# Searching crystals that contain platinum for a target degree of spin polarisation near the Fermi level

We look among 8 crystals that contain platinum for a degree of spin polarisation near the Fermi level of 65.60 %, within 2.00 %. The degree of spin polarisation near the Fermi level is computed for a single candidate at a time, using vdW-DF in SIESTA 5.4.2. The structures themselves were not relaxed here. That was done before, with PBEsol.

For each candidate, the table shows its known mean atomic mass.

```
candidate	structure	mean atomic mass (u)
CoNi2PtMo4	P4/mmm	94
Fe2PdPt	Pmmm	103
MnFePt6	P4/mmm	160
FeCoNiPt	Pmmm	92
CoNi2Cu4Pt	P4/mmm	78
Fe4CoNi2Pt	P4/mmm	74
MnFeNi3Pt3	Pmm2	109
CoNi2PtRu4	P4/mmm	97
```

The choice follows a trend seen in earlier results for crystals that contain platinum. In these crystals, the degree of spin polarisation near the Fermi level mostly falls as the mean atomic mass rises. A higher mean atomic mass usually means a lower degree of spin polarisation near the Fermi level.

For CoNi2PtRu4, the first candidate, the degree of spin polarisation near the Fermi level is 8.70 %.

That is too low. So the next crystal should have a lower mean atomic mass. We pick CoNi2Cu4Pt, with 78 u. It gives 65.45 %.

This is the crystal the search was looking for.